Calculations with PET-OMat-S in UPET locate the thickness of a film with (110) faces that brings the mean nearest-neighbour distance of FeN (zinc blende) to 1.7865 Å, within 0.0010 Å. The computed data cover only the settings 6, 7.5, 9 and 10.5 Å.

Run one, at 6 Å, gives 1.7662 Å. With the first run at the end of the range already too low, the remaining candidates lie on one side. Of these, 7.5 Å comes next and gives 1.7758 Å. A further step, to 9 Å, yields 1.7858 Å. This meets the target within the tolerance and concludes the search.